### Search among crystals that contain manganese for a target density

A density of 14.8 g/cm³, to within 0.4 g/cm³, is the aim of a search among 11 crystals that contain manganese. Candidates are calculated one at a time with PET-OMat-S in UPET. Each candidate is listed below with its mean atomic mass, known in advance.

<table>
<tr><th>candidate</th><th>structure</th><th>mean atomic mass (u)</th></tr>
<tr><td>Ca2MnHgO4</td><td>P4/mmm</td><td>50</td></tr>
<tr><td>MgMn2Al4Ni</td><td>Pmmm</td><td>38</td></tr>
<tr><td>Mn2Ni3Ir3</td><td>P4mm</td><td>108</td></tr>
<tr><td>MnSn2</td><td>I4/mcm</td><td>97</td></tr>
<tr><td>Mn2Fe3</td><td>Fmmm</td><td>55</td></tr>
<tr><td>MnCo2RuSn2</td><td>P-3m1</td><td>85</td></tr>
<tr><td>MnFeCo2</td><td>Pmmm</td><td>57</td></tr>
<tr><td>MnCoB</td><td>Fmmm</td><td>42</td></tr>
<tr><td>Mn2Sb</td><td>P4/nmm</td><td>77</td></tr>
<tr><td>MnCoPt2</td><td>P3m1</td><td>126</td></tr>
<tr><td>LiMnPO4</td><td>Pnma</td><td>22</td></tr>
</table>

For crystals that contain manganese, a higher mean atomic mass has mostly been found together with a higher density. The next candidate is chosen on this basis.

For LiMnPO4, taken first, the density is found to be 3.3 g/cm³. This is too low, so a crystal with a higher mean atomic mass is taken next: MnCoPt2, with 126 u. It gives 14.7 g/cm³. This crystal is therefore the one sought, and the search is ended.